The task is to find which of 11 crystals of space group P2 has a density of 12.796 g/cm³, within 0.300 g/cm³. The density is calculated one candidate at a time with PBEsol in VASP. What we did know from the start is the mean atomic mass of each crystal:

| candidate | mean atomic mass (u) |
|---|---|
| InAg9Sn2 | 110.26 |
| ZrTaSi4 | 64.09 |
| HfTiTaNbN4 | 69.53 |
| InCu9Sn2 | 77.01 |
| ZrSn3O8 | 47.95 |
| ZrTaWMoSi8 | 64.72 |
| AlW3Mo4 | 120.29 |
| YScTaNbO8 | 44.64 |
| InAu9Sn2 | 177.08 |
| TiV2WO8 | 38.47 |
| ZnCdW2Se8 | 98.10 |

Earlier results for crystals of space group P2 show that those with a higher mean atomic mass mostly have a higher density. That gives a sensible way to choose which candidate to try. The search begins with ZrSn3O8. Its density is 6.595 g/cm³. Since the value falls short, the next candidate is AlW3Mo4, whose mean atomic mass of 120.29 u is higher. The result is 12.985 g/cm³. This is close enough to the target of 12.796 g/cm³, so the search ends here, after two runs.